## A target minimum direct gap among crystals of space group I4/m that contain oxygen

We screen 11 crystals of space group I4/m that contain oxygen for a minimum direct gap of 3.29 eV, with a tolerance of 0.10 eV. Each calculation uses HSE06@PBE in GPAW and treats a single candidate. All structures had been relaxed with r2SCAN before these calculations.

Each candidate is listed with its known mean atomic mass.

| candidate | mean atomic mass (u) |
|---|---|
| NbPb2BiO6 | 81.2 |
| TaInPb2O6 | 80.6 |
| Sr2NbBiO6 | 57.3 |
| Ba2NbBiO6 | 67.3 |
| Ca2NbBiO6 | 47.8 |
| Ca2TaInO6 | 47.2 |
| Sr2MgWO6 | 47.9 |
| Ba2WPbO6 | 76.2 |
| Ba2CaWO6 | 59.5 |
| Sr2TaInO6 | 56.7 |
| Sr2ZrSnO6 | 48.1 |

Earlier results for crystals of space group I4/m that contain oxygen show that a higher mean atomic mass mostly goes with a smaller minimum direct gap. This trend guides the choice of candidates.

The search begins with Ca2TaInO6. Its minimum direct gap is 5.86 eV. This exceeds the target. The next candidate has a higher mean atomic mass. We choose Ba2WPbO6, with 76.2 u, which yields 3.25 eV. This crystal is therefore the one sought, and the search ends.